**Matching a wanted effective hole mass within crystals that contain cadmium**

Which of 11 crystals that contain cadmium has an effective hole mass of 0.370 mₑ, within 0.050 mₑ? Candidates are calculated one at a time, using r2SCAN in VASP.

Known values of the band gap, from earlier calculations, are as follows:

| candidate | structure | band gap (eV) |
|---|---|---|
| Zn5Cd3O8 | Pm | 0.366 |
| Cd5Te4S | R3m | 0.712 |
| NaCdBO3 | C2/c | 2.703 |
| ZnCd4HgSe5S | P1 | 0.887 |
| Al4Cd2S7O | R3m | 1.383 |
| Cs2CdPbBr3Cl3 | Pmmm | 1.516 |
| Mg4ZnCdTe6 | Cm | 2.342 |
| BeCdGe2As4 | I-4 | 0.628 |
| MgCdSi4Sn2O12 | C2 | 3.724 |
| Mg3Cd3Te4S2 | Pm | 1.281 |
| MgCd3S4 | Pm-3m | 0.703 |

Earlier results cover crystals that contain cadmium. In these, the effective hole mass is mostly larger where the band gap is larger. The search uses this as a guide.

The search starts with ZnCd4HgSe5S. The result is 0.235 mₑ. The value lies below the target. A candidate with a larger band gap is needed. Al4Cd2S7O, at 1.383 eV, gives 0.811 mₑ. A straight line through the last two results puts the target at a band gap of about 1.003 eV. Of the remaining candidates, Mg3Cd3Te4S2 comes nearest, at 1.281 eV. It gives 0.398 mₑ. This is the crystal sought. The search ends.